This part searches for a value of the strain along [11-20] under uniaxial stress that brings the uniaxial stress of In3SbAs2 (P3m1) to -0.687 GPa. Results within 0.100 GPa count as a match. The method is PBEsol, and the program is VASP. We were limited to runs at -1.5, -0.75, +0.75 and +1.5 %.

I started at -1.5 %. This gives -0.891 GPa. So far the result is too low. Since more stretching needs more tensile stress, the next setting should be +0.75 %. The run with +0.75 % gives 0.373 GPa. The results at -1.5 % and +0.75 % are on opposite sides of the target. I therefore chose -0.75 %, which lies between them. The result is -0.381 GPa. Between -1.5 % and -0.75 % there is no further setting. The target of -0.687 GPa lies between their two results. Still, both are outside the tolerance. Of the two, -1.5 % comes closest with -0.891 GPa. A linear estimate gives about -1.20 % for the target.